# Finding the strain along [1-100] under uniaxial stress that gives Si7Ge5 (P3m1) a chosen transverse strain

In this example we want to find the strain along [1-100] under uniaxial stress at which the transverse strain of Si7Ge5 (P3m1) comes to -0.18 %, within 0.04 %. We answer this with calculations using PBEsol in GPAW. Only -2, -1, +1 and +2 % are available as settings for the runs, and any answer must be chosen from among them.

The first run is made at +2 % and gives a value of -0.45 %.

Because the current value is too low, we need to push it the other way. Here a basic physical fact helps: a crystal that is stretched in one direction usually shrinks across it. Following it, we choose -1 % and obtain 0.22 %.

A straight line through the last two runs reaches the target at about +0.8 %. The nearest setting available is +1 %, and it gives -0.20 %.

The result lies within the tolerance, which means the search is finished. Reaching -0.18 % took three runs.